# Choosing the pressure to tune the elastic constant C44 of Cu3Au (Cu3Au type)

Question: which pressure gives Cu3Au (Cu3Au type) an elastic constant C44 of 90 GPa, to within 1 GPa? Runs with Quantum ESPRESSO at the PBEsol level settle it. The possible settings are 0, 4, 8 and 12 GPa, and no others.

At 0 GPa, the starting value is 82 GPa. Since the first run was already at an end of the range and came out too low, all remaining settings lie on one side. 4 GPa is next and gives 90 GPa. That is within tolerance, so no further run is needed. The search took two runs.